Among 8 crystals of space group Pmn2_1, we look for one with an estimated Vickers hardness of 7.45 GPa, within 0.10 GPa. We calculate candidates one by one with MACE-MPA-0 in MACE. Previous calculations supply the formation energy for all candidates, which the table shows.

\begin{tabular}{lr}
\hline
candidate & formation energy (eV/atom) \\
\hline
Al2SbAs & -0.301 \\
GaInSb2 & -0.135 \\
GaAlSb2 & -0.168 \\
AlGaInSb3 & -0.143 \\
AlGaPN & -0.489 \\
Al2PN & -0.838 \\
InBAsP & 0.064 \\
Ga2PN & -0.229 \\
\hline
\end{tabular}

The choice follows a trend seen in earlier results for crystals of space group Pmn2_1. Those with a higher formation energy mostly have a lower estimated Vickers hardness.

1. We begin the search with AlGaPN and obtain 6.51 GPa.
2. That is too low, so we turn to a crystal with a lower formation energy: Al2PN, with −0.838 eV/atom. It gives 7.51 GPa.

This crystal meets the requirement, and we end the search.